Among 12 crystals of space group Pmm2 that contain nitrogen, I look for one with a density of 7.719 g/cm³, within 0.300 g/cm³, calculating one candidate at a time with MACE-MPA-0 in MACE.

The table below lists the mean atomic mass of each candidate, which is already known.

```
candidate  mean atomic mass (u)
VMoN2                        44
In4SbAsN2                    85
Ga3InSbN3                    61
GaIn5N6                      61
ZrHfNb2N4                    64
Ta8C3N5                      97
BC2N                         12
B4AsN3                       20
Hf2NbVN4                     70
HfTi3V2N6                    42
TiMoN2                       43
TiTaN2                       64
```

I let earlier results for crystals of space group Pmm2 that contain nitrogen guide the choice. In those, the density is mostly higher where the mean atomic mass is higher. First comes Ta8C3N5. Its density is 14.520 g/cm³. The value is too high. Next is HfTi3V2N6, with a lower mean atomic mass of 42 u, and it gives 7.248 g/cm³. Going by a straight line through the last two results, the target lies near a mean atomic mass of 46 u. The closest remaining candidate is VMoN2, at 44 u, which gives 7.737 g/cm³. This meets the target 7.719 g/cm³ within the tolerance, and the search ends with this crystal.